Aim of this series: the pressure giving CdPbS2 (P3m1) a mean nearest-neighbour distance of 2.6324 Å within 0.0020 Å, found from runs with PBE in VASP 6.6.1. Only the settings 0, 0.5, 1, 1.5 and 2 GPa were available for runs.

Started at 2 GPa. Result: 2.6052 Å. So far the result was too low. It is known that pressure usually brings the atoms closer together. On that basis 1 GPa was chosen next. It gave 2.6228 Å. Fitting a straight line to the last two runs gave about 0.45 GPa. The closest setting on hand, 0.5 GPa, was run next and gave 2.6324 Å. The search ended here, since the result was inside the tolerance. Total: three runs.